Calculations with PBEsol in VASP are used to find at which biaxial strain in the (0001) plane the strain normal to the plane of Ti3AlC2 (P6_3/mmc) comes to 0.50 %, within 0.05 %. The choice of setting is limited to -1, -0.5, +0.5 and +1 %.

First run: +0.5 %, giving −0.24 %. The current result is too low. It is known that a crystal that is stretched in a plane usually gets thinner across it. This points to −1 %, which gives 0.48 %. This value is within the tolerance of the target. The search took two runs in total.